# Which of the crystals that contain silicon has the density of states near the Fermi level we want

The question is which of 11 crystals that contain silicon has a density of states near the Fermi level of 0.326 states/eV per atom, within 0.010 states/eV per atom. I calculated the density of states near the Fermi level for one candidate at a time, with rev-vdW-DF2 in Quantum ESPRESSO. Here is the mean nearest-neighbour distance of each candidate, taken from earlier calculations.

```json
[
  {"candidate": "Si3Sn2Pb2C3", "structure": "P3m1", "mean nearest-neighbour distance (Å)": 2.17},
  {"candidate": "SiC", "structure": "NiAs type", "mean nearest-neighbour distance (Å)": 2.04},
  {"candidate": "CdSiF6", "structure": "P4/mmm", "mean nearest-neighbour distance (Å)": 1.85},
  {"candidate": "Si3GeSn2C4", "structure": "R3m", "mean nearest-neighbour distance (Å)": 2.03},
  {"candidate": "Si4GeC5", "structure": "R3m", "mean nearest-neighbour distance (Å)": 1.79},
  {"candidate": "TaSiSnC", "structure": "R3m", "mean nearest-neighbour distance (Å)": 2.16},
  {"candidate": "SiPb6C3", "structure": "R3m", "mean nearest-neighbour distance (Å)": 2.35},
  {"candidate": "Si3Sn2Pb2C3", "structure": "R3m", "mean nearest-neighbour distance (Å)": 2.27},
  {"candidate": "SiC", "structure": "WC type", "mean nearest-neighbour distance (Å)": 2.10},
  {"candidate": "SrAl2Si2", "structure": "P-3m1", "mean nearest-neighbour distance (Å)": 2.65},
  {"candidate": "Si4GeC3", "structure": "Pmm2", "mean nearest-neighbour distance (Å)": 1.97}
]
```

I went by a trend seen in earlier results for crystals that contain silicon. Those with a larger mean nearest-neighbour distance mostly have a higher density of states near the Fermi level.

The first candidate is Si3GeSn2C4. Its density of states near the Fermi level comes out as 0.182 states/eV per atom.

This falls short. Si3Sn2Pb2C3 (R3m) has a larger mean nearest-neighbour distance, 2.27 Å, so I tried it next. It gives 0.329 states/eV per atom.

That settles it, after two runs in total.